The biaxial strain in the (010) plane at which Y2SiGeO7 (Cm) reaches the wanted minimum direct gap

In this part we want to find the biaxial strain in the (010) plane at which the minimum direct gap of Y2SiGeO7 (Cm) reaches 4.286 eV, within 0.006 eV. To answer this we ran calculations with PBEsol in GPAW. For the crystal structures we relied on a previous relaxation done with PBE. The calculations could be done at -1.5, -0.75, 0, +0.75 and +1.5 % only.

At 0 %, the result is 4.319 eV. The value is above the target, but from a single run we do not know in which direction to move. A second run at +0.75 % gives 4.284 eV. We stopped here, since this result is within the tolerance. In total the search took two runs. If we interpolate between our runs, the value would be exactly 4.286 eV at roughly +0.707 %.